The task is to find the pressure at which Cd5TeSeS3 (Imm2) has a minimum direct gap of 1.877 eV, to within 0.010 eV. Calculations with mBJ, run in VASP, are used for this. Structural relaxation preceded the calculations and was done with PBE. Calculations are available only at the following settings: 0, 2, 4, 6 and 8 GPa.

A first calculation at 0 GPa gives 1.685 eV. An extreme setting was used first, and the value it produced is below the target. Because no setting lies further out, the search proceeds inward to 2 GPa, which gives 1.759 eV. A straight line through the last two runs reaches the target at about 5.2 GPa. The nearest available setting is 6 GPa, which gives 1.870 eV. This agrees with the target of 1.877 eV to within the tolerance, which ends the search after three runs.